Using LAMMPS and EAM, we look for the shear strain between [100] and [010] at which the calculated mean nearest-neighbour distance of Cu3Pt (C2/m) equals 2.490 Å, allowing a deviation of 0.004 Å. You are limited to the settings 0, +2.25, +4.5 and +6.75 %, and no runs can be made at values in between.

We begin with a run at +2.25 %, which gives 2.517 Å. That is above the target, but one point is not enough to know in which direction to move. A second run at +6.75 % gives 2.477 Å. A straight line through the last two runs reaches the target at about +5.3 %. The nearest available setting is +4.5 %, and it gives 2.499 Å. The search ends without a match. The neighbouring settings +4.5 % and +6.75 % give results on either side of the target of 2.490 Å, but neither falls within the tolerance. The closer of the two is +4.5 %, with 2.499 Å, and a straight line between the two results would reach the target at about +5.4 %.

The table below lists every run described above, in the order in which it was carried out.

```
strain (%)	mean nearest-neighbour distance (Å)
2.25	2.517
6.75	2.477
4.5	2.499
```